A sequence of runs with PET-OMat-S in UPET is carried out to identify the biaxial strain in the (110) plane at which the volume per atom of Cs2SnPbBr6 (P4/mmm) equals 41.66 Å³ within 0.10 Å³. The settings considered here are restricted to -2.4, -1.2, 0, +1.2 and +2.4 %.

The search is begun at 0 %, where 42.26 Å³ is found.
It is known that stretching a crystal usually gives it more volume. With the current value too high, the calculation was therefore repeated at -1.2 %, which yielded 41.71 Å³.
The target is thus reached within the tolerance, and the search was completed after two runs.